Setting the density of NiPd (R-3m) by varying the biaxial strain in the (0001) plane

Which biaxial strain in the (0001) plane gives NiPd (R-3m) a density of 10.39 g/cm³, within 0.02 g/cm³? We address this with CHGNet 0.3.0 calculations in the chgnet package. Calculations are available only at -1.5, -0.75, 0, +0.75 and +1.5 %.

At -0.75 %, the first calculation yields 10.31 g/cm³. The current result is too low. It is known that stretching a crystal usually lowers its density. This points to -1.5 %, which yields 10.40 g/cm³. The target, 10.39 g/cm³, is thus met within the tolerance. In total the search took two runs. An interpolation between the runs places exactly 10.39 g/cm³ near -1.417 %.